Search for a quasiparticle mass enhancement target among crystals that contain tin

Among 10 crystals that contain tin, a crystal is sought whose quasiparticle mass enhancement is 2.225 ± 0.040. Candidates are calculated one by one with PBEsol+DMFT in w2dynamics. All calculations use structures previously relaxed with r2SCAN. DMFT describes the paramagnet at 600 K. The table lists the maximum instantaneous d-shell moment of each candidate as obtained in earlier calculations.

| candidate | structure | max. instantaneous moment of a d shell (μB) |
|---|---|---|
| Ni4Sn2BiSb | I4/mmm | 1.0 |
| Ba3Nb2SnO9 | P-3m1 | 1.5 |
| NiSn | NiAs type | 1.0 |
| InNi4Sn2Sb | I4/mmm | 0.9 |
| Ni3AuSn2 | P6/mmm | 1.0 |
| AlFe6SnC2 | P4/mmm | 1.9 |
| NiCuAg2Sn4 | C2/m | 0.9 |
| SrCaNi8Sn4 | I422 | 1.0 |
| NiAuSnSb | P3m1 | 1.0 |
| RhSn | P2_13 | 1.1 |

For crystals that contain tin, earlier results indicate that the quasiparticle mass enhancement is mostly larger where the maximum instantaneous d-shell moment is larger. The search uses this as a guide. Starting with InNi4Sn2Sb, the calculated quasiparticle mass enhancement is 1.244. The result falls short of the target. The next candidate has a larger maximum instantaneous d-shell moment: Ba3Nb2SnO9 (1.5 μB), giving 1.415. Too low. Next: AlFe6SnC2, with a larger maximum instantaneous d-shell moment (1.9 μB). Result: 2.342. No untried candidate has a maximum instantaneous d-shell moment in the interval from 1.5 μB to 1.9 μB, which is where the results and the search rule put the wanted crystal. The search therefore stops here, after three runs. Of the crystals computed, AlFe6SnC2 came closest, with 2.342.